Among 13 point defects in crystals that contain arsenic, I searched for one with a change in volume per atom of 1.7 %, to within 0.1 %, calculating candidates one by one with MACE-MPA-0+D3(BJ) in MACE.

Earlier calculations give the following distance to the site's neighbours for the candidates:

```
candidate      crystal structure                      defect  mean distance to neighbours (Å)
AlGa3In2SbAs5                 Cm  Ge-doped, cell of 36 atoms                           2.5403
AlGa2As2P                     Pm  Mg-doped, cell of 24 atoms                           2.5225
CoAsS                      P2_13                       25% P                           2.2590
Al2In2Sb3As                 Pmm2  Mg-doped, cell of 32 atoms                           2.6890
Ga6AsN5                     P31m  Ge-doped, cell of 36 atoms                           1.9248
Ga3In2As4P                   R3m  Fe-doped, cell of 30 atoms                           2.3915
ZnIn2SnAs4                 I-42m  Ga-doped, cell of 32 atoms                           2.5013
Ga3InAs4                   P-43m                    12.5% Si                           2.4287
Al7As5P2                     R3m  Mg-doped, cell of 56 atoms                           2.5507
Ga4In2AsP5                    Cm  Hg-doped, cell of 24 atoms                           2.5208
Sb2AsS2                     C2/m  Pb-doped, cell of 30 atoms                           2.9318
Ga4Sb2AsP                     Pm  Se-doped, cell of 32 atoms                           2.5933
InAs                 zinc blende                     6.25% B                           2.1945
```

I rely on a trend seen in earlier results for point defects in crystals that contain arsenic: those with a larger distance to the site's neighbours mostly have a larger change in volume per atom.

The first run, on Mg-doped Al2In2Sb3As, gives −0.3 %. The value falls short, so the next candidate is Pb-doped Sb2AsS2, with the larger distance to the site's neighbours of 2.9318 Å. I get 1.7 %. The result is close enough to 1.7 %, which makes this the crystal I was after.